Calculations with PBEsol in GPAW seek the biaxial strain in the (010) plane at which the volume per atom of Na5LiS6 (Amm2) equals 21.47 Å³, within 0.03 Å³. Calculations are available only at 0, +0.8, +1.6 and +2.4 %.

At 0 %, the first result is 21.03 Å³. The last result was too low. In general, stretching a crystal usually gives it more volume. This led to +1.6 % as the next setting, with a result of 21.49 Å³. This is within the tolerance, and the search ended. Interpolation between the runs gives exactly 21.47 Å³ at about +1.530 %.